The question addressed here is at which biaxial strain in the (0001) plane the in-plane stress of Sb (R-3m) comes to −1.1 GPa within 0.2 GPa. Calculations with PBE+D3 in CP2K provide the answer. Calculations are available only at the settings -2.4, -1.2, +1.2 and +2.4 %.

A first calculation at +1.2 % yields 1.2 GPa.

Physical reasoning fixes the next step. The present value is too high, and more stretching needs more tensile stress, so the search continues with −2.4 %, giving −2.1 GPa.

By a linear estimate through the last two points, the target lies at about −1.3 %. The next run therefore uses −1.2 % and gives −1.1 GPa.

This meets the target: at −1.2 %, the value is −1.1 GPa. The search took three runs.